We look for the biaxial strain in the (111) plane at which the strain normal to the plane of Li2InNi (F-43m) reaches -0.6 % within 0.1 %, and answer this with PBEsol calculations in VASP. Only the settings -2.4, -1.2, +1.2 and +2.4 % are open to calculation.

Our first run uses -1.2 % and returns 0.6 %.

The current result is too high. It is known that a crystal that is stretched in a plane usually gets thinner across it. The search accordingly steps to +1.2 %, where the value becomes -0.5 %. The result meets the target within the tolerance, and the search stops after two runs.